To find the biaxial strain in the (0001) plane that brings the density of AlBAsN (R3m) to 4.36 g/cm³ (within 0.01 g/cm³), I ran a series of PBEsol calculations with VASP. The settings available are -2.25, -1.5, -0.75 and 0 %. No other values can be run.

The run at 0 % is the starting point, and it yields 4.25 g/cm³.

The value so far is too low. Since stretching a crystal usually lowers its density, the next setting to try is -0.75 %, and that gives 4.30 g/cm³.

Fitting a straight line to the last two runs suggests -1.65 %. The closest setting on offer is -1.5 %, and the result is 4.36 g/cm³.

That is within the tolerance, so the search stops here.